Which of 10 crystals of three elements has a bulk modulus of 70.19 GPa, within 6.00 GPa? To answer this, candidates are calculated one after another using PET-MAD-S 1.6+D3(BJ) in UPET 0.3.1. Earlier calculations give the following values of volume per atom for the candidates.

| candidate | structure | volume per atom (Å³) |
|---|---|---|
| Mg3Se2S | P3m1 | 24.686 |
| In2TeS | Pmn2_1 | 27.766 |
| YAlN2 | R-3m | 11.248 |
| Sc4InN5 | C2/m | 11.416 |
| HfTiBr8 | P2 | 30.864 |
| Ga4AsP3 | Pm | 20.540 |
| BaSrF4 | P4/mmm | 17.788 |
| Mg2TeS | P3m1 | 27.248 |
| AlGa2Sb3 | P3m1 | 28.630 |
| CaZrS3 | R32 | 23.506 |

The choice is guided by earlier results for crystals of three elements, in which a larger volume per atom usually accompanies a lower bulk modulus.

Starting with Sc4InN5 gives a bulk modulus of 195.82 GPa. With the value above the target, a candidate with a larger volume per atom is needed, and Mg3Se2S (24.686 Å³) gives 51.53 GPa. A straight line through the two most recent results gives an estimated volume per atom of 22.970 Å³ for the target. CaZrS3, whose volume per atom of 23.506 Å³ is the nearest available, gives 72.38 GPa. This crystal is therefore the one being looked for.